### Tuning the band gap of KF (rock salt) by pressure

This page records a search for the pressure that brings the band gap of KF (rock salt) to 5.83 eV (tolerance 0.07 eV), using PBEsol as implemented in the unnamed plane-wave code. The available settings are limited to -2, -1, 0, 0.3, 0.7, 1.5, 3, 5, 7.5 and 10 GPa.

The first run, at 0 GPa, gives 6.15 eV.

A second run at -1 GPa is needed to find the direction, since the value so far is too high. It returns 5.99 eV.

A linear estimate from the last two results places the target near -2.00 GPa, so the next run is made at -2 GPa, yielding 5.80 eV.

This value meets the target within the tolerance, and the search is therefore complete.